**Tuning the volume per atom of Ag4AsF (R-3m) by pressure**

To find the pressure at which Ag4AsF (R-3m) had a volume per atom of 15.64 Å³, within 0.07 Å³, a series of PBE+D3(BJ) calculations was run in CP2K. Only the settings 0, 2.5, 5 and 10 GPa were available for the runs.

The first value obtained, at 5 GPa, was 16.32 Å³. Because pressure lowers the volume per atom, and the value obtained so far was too high, the appropriate next setting was 10 GPa. It gave 15.68 Å³. This met the target within the tolerance, which concluded the search.